# Tuning the density of AlGa2N3 (Immm) by strain along [100] under uniaxial stress

For AlGa2N3 (Immm) we search for the strain along [100] under uniaxial stress that gives a density of 6.563 g/cm³ within 0.006 g/cm³. Each run is an LDA calculation in CP2K 2026.2. Only -3, -2, -1 and 0 % are available as settings for a run.

The first run, at -3 %, gives 6.606 g/cm³. The value so far is too high. Since stretching a crystal usually lowers its density, the next setting to try is -2 %, which gives 6.566 g/cm³. That is close enough to 6.563 g/cm³ to count, so the search ends after two runs.